The task is to find the strain along [1-100] under uniaxial stress at which MoS2 (R3m) has a transverse strain of 0.534 %, within 0.050 %, using LDA+SOC calculations in the unnamed code. The calculations can only be run at a fixed set of settings: -2, -1, +1 and +2 %.

The first run, at +1 %, gives -0.259 %. It is well established that a crystal that is stretched in one direction usually shrinks across it. Given that the current value is too low, -2 % is the natural next choice, and it yields 0.513 %. This lands close enough to the target of 0.534 %, and the search stops there.